This protocol describes a search for the biaxial strain in the (001) plane at which the mean nearest-neighbour distance of Ga4Sb3P (P-43m) equals 2.5408 Å within 0.0009 Å. All runs use PET-OMat-S in UPET. In this protocol, the allowed settings are fixed to -0.5, 0, +0.5 and +1 %. Intermediate settings cannot be run.

We begin with 0 %, which yields 2.5427 Å. Known from physics: stretching a crystal usually moves its atoms apart. With the current value too high, the search moves to -0.5 % and obtains 2.5380 Å. No available setting meets the tolerance. The target of 2.5408 Å falls between the results for the neighbouring settings -0.5 % and 0 %, yet both miss it by too much. Closest is 0 %, which gave 2.5427 Å. Interpolating linearly between the two results, the target would be reached at about -0.20 %.